# The biaxial strain in the (001) plane at which ZnCd2S3 (I-4m2) attains a prescribed density

This search seeks the biaxial strain in the (001) plane for which the density of ZnCd2S3 (I-4m2) equals 4.37 g/cm³ within 0.01 g/cm³. All runs are PET-OMat-S calculations in UPET. Only the settings -3, -1.5, 0, +1.5 and +3 % are available for calculation.

Starting at 0 %, the result is 4.45 g/cm³.

The search has so far given a value that is too high. We used the fact that stretching a crystal usually lowers its density to choose the next setting. That setting is +3 %. The result is 4.37 g/cm³. The target is met within the tolerance. The search ends with this run.